Which of 10 crystals that contain germanium has an effective electron mass of 0.68 mₑ, within 0.02 mₑ? The effective electron mass is calculated with PBE in GPAW, one candidate at a time. For the record, PBEsol was used to relax the crystal structures before these values were calculated.

From previous calculations, the band gap of every candidate is known. The table lists them.

```
candidate   structure  band gap (eV)
SiGeO4          I-4m2            3.4
ZrSi2GeO8          Pm            1.6
Zn4SiGeO8         I-4            2.4
GeSn2N4         I-42d            0.7
GeSnSeS        Pmc2_1            0.7
ZrHfTiGeO8        I-4            3.2
Ge3N4           I-43d            2.0
Ge2SnTe2Se       P3m1            0.4
ZnGeP2          I-42d            1.2
GeSnPb2S6        Amm2            1.2
```

Among crystals that contain germanium, a larger band gap has mostly gone with a larger effective electron mass in earlier results. That is used here to pick candidates.

For the first candidate, GeSn2N4, the calculated effective electron mass is 0.10 mₑ. The result is below the target. Moving to a larger band gap, we try ZrSi2GeO8 (1.6 eV), which gives 0.67 mₑ. That matches 0.68 mₑ closely enough, so this crystal is the one.